**A worked example: the lattice parameter a of Hf4Nb3C7 (C2/m) as a function of the share of Nb replaced by Ta**

Here we want to know what share of Nb replaced by Ta brings the lattice parameter a of Hf4Nb3C7 (C2/m) to 10.697 Å, within a tolerance of 0.001 Å. Each step is a calculation with r2SCAN using VASP. You cannot pick any value you like here. Runs are possible at 0, 33.3, 66.7 and 100 %, and at no other settings.

At 33.3 %, the first run comes out at 10.710 Å. That is too high. With only one run, we do not yet know which way to go, so a second run is made at 66.7 %. It gives 10.703 Å.

Next, we draw a straight line through the last two points. It meets the target near 95 %, so we run at 100 %, the closest setting, and get 10.697 Å. We are now within the tolerance, which ends the search after three runs.

For reference, here are all the runs from this walkthrough, listed in the order they were carried out.

| share replaced (%) | a (Å) |
|---|---|
| 33.3 | 10.710 |
| 66.7 | 10.703 |
| 100 | 10.697 |